For NaLuTi2O6 (Amm2), the pressure is sought at which the band gap equals 2.763 eV to within 0.005 eV. The runs use r2SCAN+rVV10 in VASP. All structures used here had first been relaxed with PBE. Calculations can be done at 0, 2.5, 5 and 7.5 GPa and at no other setting.

Starting at 0 GPa, the result is 2.867 eV. A value that is too high at the outermost setting leaves a single direction open. The search therefore continues with 2.5 GPa and obtains 2.822 eV. A linear estimate from the last two runs puts the target at about 5.8 GPa. The nearest available setting, 5 GPa, gives 2.791 eV. The last two runs, joined by a straight line, point to about 7.3 GPa. At 7.5 GPa, the nearest setting available, the result is 2.766 eV. This is within the tolerance, and the search ends.

Every run described above is included in the table below, which keeps the order in which the runs were made.

```
pressure (GPa)  band gap (eV)
0                       2.867
2.5                     2.822
5                       2.791
7.5                     2.766
```